We look among 13 crystals that contain palladium for one with a transverse speed of sound of 1.70 km/s, within 0.05 km/s. The candidates are calculated one after the other with PET-OMat-S, using UPET. Each candidate's volume per atom, known from earlier work of this kind, is given in the table that follows.

| candidate | structure | volume per atom (Å³) |
|---|---|---|
| Co2NiPd | Pmmm | 12.1 |
| AgPdSn | I4/mmm | 19.3 |
| Mn2Pd5Pt | P4/mmm | 15.1 |
| PdIrGe | Pm | 15.4 |
| PdPtGe | Pm | 15.7 |
| Mn2NiPd | P4/mmm | 13.7 |
| PdIrGe2 | Pmc2_1 | 16.3 |
| Pd2Ru2Si3Ge | Pm | 14.7 |
| NiPdGe2 | Pmm2 | 14.7 |
| Ni3Pd2 | C2/m | 12.7 |
| Mn2Fe2Co10NiPd | I4/mmm | 11.4 |
| FeNiPdPt | P2/m | 13.1 |
| Fe4Pd | I4/mmm | 12.6 |

Among crystals that contain palladium, a larger volume per atom has mostly gone together with a lower transverse speed of sound in earlier results, and this is used to choose among the candidates.

For the first candidate, FeNiPdPt, the transverse speed of sound comes out at 2.73 km/s. The result is above the target. We therefore move to a larger volume per atom and take PdIrGe2 (16.3 Å³), which gives 2.33 km/s. That is too high, so the next candidate is a crystal with a larger volume per atom: AgPdSn, whose volume per atom is 19.3 Å³. It gives 1.71 km/s. The result fits the target, so this is the crystal in question. In all, three runs were made.